For Mg2SiGeN4 (Pc), the question is at which pressure the volume per atom reaches 10.88 Å³, within 0.03 Å³. Calculations with PBEsol in the unnamed code answer it one run at a time. It helps to keep in mind that the calculations cover just 0, 2.5, 5 and 10 GPa, and nothing beyond these settings.

A first calculation at 0 GPa yields 11.21 Å³.

With the current result too high, physics offers a clear hint: pressure lowers the volume per atom. Following that hint, the search moves to 5 GPa, which gives 10.90 Å³.

The target of 10.88 Å³ has now been reached closely enough, and the search finishes after two runs.